# Locating a given formation energy among crystals of space group R-3m

Among 9 crystals of space group R-3m, a crystal with a formation energy of −0.43 eV/atom, to within 0.06 eV/atom, was sought. Candidates were calculated one after another with PBEsol, using VASP.

The table below gives the mean nearest-neighbour distance of every candidate, as known from previous calculations.

| candidate | mean nearest-neighbour distance (Å) |
|---|---|
| ZrPbN2 | 2.349 |
| Bi4Se3 | 2.954 |
| MgZrN2 | 2.229 |
| FePd | 2.641 |
| VGaSe2 | 2.546 |
| Zr2Ti3 | 2.763 |
| Hf2Mo2CN3 | 2.193 |
| KPd2O3 | 2.126 |
| Sr3Ta2O8 | 1.989 |

The choice of candidates was guided by earlier results for crystals of space group R-3m, in which the formation energy was mostly higher where the mean nearest-neighbour distance was larger.

1. Sr3Ta2O8 was calculated first, and its formation energy was found to be −3.02 eV/atom.
2. To raise the result, a candidate with a larger mean nearest-neighbour distance was selected, namely Zr2Ti3 (2.763 Å). It gave 0.12 eV/atom.
3. By a linear estimate from the two latest results, the target corresponds to a mean nearest-neighbour distance of about 2.627 Å. The closest remaining candidate, FePd at 2.641 Å, yielded 0.04 eV/atom.
4. As the value exceeded the target, the next candidate was VGaSe2, whose mean nearest-neighbour distance was smaller at 2.546 Å. The result was −0.47 eV/atom.

With this result the search was complete, as the crystal met the target.